Picking out one of the crystals that contain magnesium by its volume per atom

The search covers 14 crystals that contain magnesium, looking for a volume per atom of 31.5 Å³ within 0.8 Å³, and each candidate is calculated individually with r2SCAN+D3(BJ)-ATM in the unnamed plane-wave code.

The mean atomic mass, known beforehand for all candidates, is given in the table below.

```json
[
  {"candidate": "MgTiO3", "structure": "P4mm", "mean atomic mass (u)": 24.03},
  {"candidate": "MgZnAl4O8", "structure": "F-43m", "mean atomic mass (u)": 23.26},
  {"candidate": "Mg3Zn2CdSe3S3", "structure": "P31m", "mean atomic mass (u)": 54.10},
  {"candidate": "MgGeAs2", "structure": "I-42d", "mean atomic mass (u)": 61.69},
  {"candidate": "Mg2Zn2CdTe5", "structure": "Imm2", "mean atomic mass (u)": 92.98},
  {"candidate": "MgZnTe2", "structure": "Pmc2_1", "mean atomic mass (u)": 86.22},
  {"candidate": "KMgF3", "structure": "cubic perovskite", "mean atomic mass (u)": 24.08},
  {"candidate": "MgGeP2", "structure": "I-42d", "mean atomic mass (u)": 39.72},
  {"candidate": "MgS", "structure": "rock salt", "mean atomic mass (u)": 28.18},
  {"candidate": "MgZn2O3", "structure": "P3m1", "mean atomic mass (u)": 33.84},
  {"candidate": "MgSnO2", "structure": "P4_2mc", "mean atomic mass (u)": 43.75},
  {"candidate": "Mg2SeS", "structure": "P-4m2", "mean atomic mass (u)": 39.91},
  {"candidate": "MgGeO3", "structure": "R-3", "mean atomic mass (u)": 28.99},
  {"candidate": "MgCdSe2", "structure": "I-42d", "mean atomic mass (u)": 73.66}
]
```

Among crystals that contain magnesium, earlier results indicate that a higher mean atomic mass usually goes with a larger volume per atom. That trend is used to guide the search.

Starting with MgGeAs2, the calculation gives 24.4 Å³. That is too low, so the next candidate should have a mean atomic mass that is higher: MgZnTe2, with 86.22 u. It gives 30.7 Å³. This crystal fits the requirement, so no further candidates need to be checked.